## Strain normal to the plane of Ge2TeS (Pm) and the biaxial strain in the (100) plane required for a given value

The task is to find the biaxial strain in the (100) plane at which Ge2TeS (Pm) has a strain normal to the plane of 1.172 %, to within 0.100 %. The answer is sought through PBE calculations in CP2K 2026.2. Only the settings -1.6, -0.8, +0.8 and +1.6 % may be used for the runs.

Starting at +1.6 %, one obtains -0.996 %. The search has so far produced a value that is too low. Because a crystal that is stretched in a plane usually gets thinner across it, it proceeds to +0.8 %, where the result is -0.624 %. Since the last step helped but fell short, the setting is taken further, to -0.8 %, where the result is 0.527 %. A straight line through the last two runs reaches the target at about -1.70 %. The nearest available setting, -1.6 %, gives 1.169 %. The result meets the target within the tolerance, and the search stops here, after four runs.